We look for the biaxial strain in its plane at which HfO2 (single layer) has an ionisation energy of 7.747 eV, within 0.020 eV, using PBE in VASP. Only the settings -1.2, 0, +1.2 and +2.4 % are available for runs.

At 0 %, the first result is 7.878 eV.

The result lies too high. A single run shows no direction, so we add one at +1.2 %, giving 7.754 eV.

The run at +1.2 % gives 7.754 eV, which meets the target of 7.747 eV. This took two runs.